### Search over strain along [0001] under uniaxial stress for a target volume per atom in Sc5GaN6 (P-6m2)

For Sc5GaN6 (P-6m2) we set out to find the strain along [0001] under uniaxial stress at which its volume per atom reaches 12.989 Å³, within 0.010 Å³, by calculation with PBEsol in Quantum ESPRESSO 7.5. The calculations could only be carried out at -1.5, 0, +1.5 and +3 %, so the answer has to be read from these settings.

We began at 0 % and obtained 12.788 Å³. Since stretching a crystal usually gives it more volume, and the value found so far was too low, the search shifted to +1.5 %, where the result was 12.883 Å³.

A linear estimate from the latest two points places the target at roughly +3.2 %, and the run at the nearest setting, +3 %, returned 12.984 Å³. That is close enough to the target of 12.989 Å³, and no further runs were needed.